Using GPAW with LDA, we calculate the mean nearest-neighbour distance of 12 crystals that contain sodium one at a time, until one reaches 2.26 Å within 0.04 Å. The candidates and their known mean atomic masses are as follows.

```json
[
  {"candidate": "Na2AgI3 (P-3m1)", "mean atomic mass (u)": 89.09},
  {"candidate": "NaNbO3 (P4mm)", "mean atomic mass (u)": 32.78},
  {"candidate": "Cs2NaBiF6 (Fm-3m)", "mean atomic mass (u)": 61.18},
  {"candidate": "NaCu2Au2P4 (P-3m1)", "mean atomic mass (u)": 74.21},
  {"candidate": "NaZnCO3F (P-6m2)", "mean atomic mass (u)": 23.91},
  {"candidate": "NaPb3 (Cu3Au type)", "mean atomic mass (u)": 161.15},
  {"candidate": "NaAg2PS4 (P-42c)", "mean atomic mass (u)": 49.74},
  {"candidate": "Na3BiSe4 (I-43m)", "mean atomic mass (u)": 74.23},
  {"candidate": "Na2In2Se3S (Cm)", "mean atomic mass (u)": 68.07},
  {"candidate": "NaZn2Ge2 (I4/mmm)", "mean atomic mass (u)": 59.80},
  {"candidate": "NaSnN (P6_3mc)", "mean atomic mass (u)": 51.90},
  {"candidate": "NaAuTe (P6_3/mmc)", "mean atomic mass (u)": 115.85}
]
```

Among crystals that contain sodium, a higher mean atomic mass has mostly gone with a larger mean nearest-neighbour distance in earlier results, and the search uses this as a guide.

First up is Na2AgI3: 3.05 Å.

Above target, so we choose a lower mean atomic mass. NaNbO3 (32.78 u) gives 2.00 Å.

The linear estimate from the last two results is a mean atomic mass of about 46.72 u. NaAg2PS4, with 49.74 u, is nearest among those left and gives 2.23 Å.

The search is therefore over: this crystal meets 2.26 Å.